Calculations with PET-MAD-S 1.6 in UPET were made for one candidate after another, to find among 17 crystals that contain niobium one with a volume per atom of 10.396 Å³ within 0.300 Å³.

Each candidate was listed with its mean atomic mass, which was known beforehand.

| candidate | structure | mean atomic mass (u) |
|---|---|---|
| ZrTiNb2N4 | I-4m2 | 47.6 |
| ZrTaNb4N6 | Cm | 60.7 |
| ZrTa2NbSi2 | Fmm2 | 100.4 |
| ZrTaNb2N4 | Pmm2 | 64.3 |
| HfTiNb2N4 | P2/m | 58.5 |
| Ti2NbMoN4 | Cmmm | 42.6 |
| ZrNbN2 | Imma | 53.0 |
| TiNb2N3 | Immm | 45.9 |
| ZrNb3N4 | R-3m | 53.2 |
| Hf2TiNbN4 | Imma | 69.2 |
| TaNbN | P1 | 96.0 |
| Ti2NbRu4W | Pmmm | 97.1 |
| HfNbAlC | P-6m2 | 77.6 |
| Sc2TaNbN4 | P-6m2 | 52.5 |
| Nb2Mo2As3C | P3m1 | 76.8 |
| TaNbAsP | Pc | 94.9 |
| TaNb6C7 | P-6m2 | 58.7 |

Earlier results for crystals that contain niobium had shown that those with a higher mean atomic mass mostly had a larger volume per atom. This guided the choice of candidates. TaNbAsP was calculated first and gave 16.662 Å³. A result that high called for a lower mean atomic mass. The next candidate, Ti2NbMoN4, with a mean atomic mass of 42.6 u, gave 9.960 Å³. Following a straight line through the two latest results, the target lay at a mean atomic mass of about 46.0 u. TiNb2N3, at 45.9 u, was the nearest of those left and gave 10.324 Å³. The result matched the target of 10.396 Å³ within the tolerance, so this crystal was the one sought.